Our question: at what shear strain between [001] and [010] does the band gap of BaTiO3 (Amm2) reach 2.510 eV, within 0.005 eV? We answer it with MS2 calculations in GPAW. The crystal structures were relaxed beforehand, with r2SCAN. Our choice is limited to 0, +0.75, +1.5 and +2.25 %. Any other setting is outside what we can compute.

We start at 0 %. The result is 2.620 eV.
The first run sat at the edge of the available settings. Its result was too high, so every remaining candidate lies on one side. We try +1.5 % and get 2.548 eV.
A linear estimate gives about +2.29 %. We pick +2.25 %, the closest available setting. The run gives 2.513 eV.
That is within the tolerance, so the search ends.